### Selecting one of the crystals of space group R3m by its band gap

The search looks among 10 crystals of space group R3m for one with a band gap of 0.89 eV, to within 0.07 eV. Candidates are calculated one after the other with r2SCAN+D3(BJ) in GPAW 26.7.0. The crystal structures had been relaxed with r2SCAN before these calculations. Already available for all candidates is the mean atomic mass, listed here:

```
candidate  mean atomic mass (u)
MgSnSb2                    96.6
RbSe3Cl                    71.6
AlCuSe2                    62.1
Ga2AsP                     61.3
In2AsP                     83.9
Al2AsP                     40.0
ZnInBiTe                  129.2
RbClO3                     33.8
ZnInAsTe                   95.7
MgSnBi2                   140.2
```

The choice is guided by a trend seen in earlier results for crystals of space group R3m: those with a higher mean atomic mass mostly show a smaller band gap. The first candidate is MgSnBi2, with a band gap of 0.00 eV. The result is below the target. The next candidate, MgSnSb2, has a lower mean atomic mass of 96.6 u and gives 0.00 eV. Since the value is too low, the search turns to a lower mean atomic mass, choosing In2AsP (83.9 u). It gives 0.46 eV. Joining the last two results with a straight line points to a mean atomic mass of roughly 72.0 u. Of those left, RbSe3Cl, at 71.6 u, is nearest. It gives 1.10 eV. The search ended without a match. Judging by the results so far and the rule that guided the search, the wanted crystal should have a mean atomic mass between 71.6 u and 83.9 u, but none of the untried candidates falls in that range. The closest result was that of RbSe3Cl, at 1.10 eV.